The task here is to find the pressure at which Hf3Pt (P6_3/mmc) has a volume per atom of 18.0 Å³, allowing 0.1 Å³ either way. The calculations use PBEsol in Quantum ESPRESSO. I can only run the calculation at the following settings: 0, 2.5, 5 and 10 GPa.

I start with a run at 0 GPa and obtain 19.1 Å³. My result is too high at this point. Since pressure lowers the volume per atom, the next setting should be 2.5 GPa. It gives 18.8 Å³. If I draw a straight line through the last two results, it meets the target near 9.2 GPa. I run the closest available setting, 10 GPa, and obtain 18.0 Å³. That meets the tolerance, and the search is complete.